The question is which pressure brings the band gap of MgO (rock salt) to 7.29 eV within 0.10 eV. It is answered by runs with PBEsol in the unnamed code. Results can be obtained at -2, -1, 0, 1.8, 4.2, 9, 18, 30, 45 and 60 GPa only.

The search starts at 18 GPa. The result is 5.58 eV. The value is too low. A single run gives no direction, so the next try is at 60 GPa. The result is 7.23 eV. This lies within the tolerance. The search ends after two runs.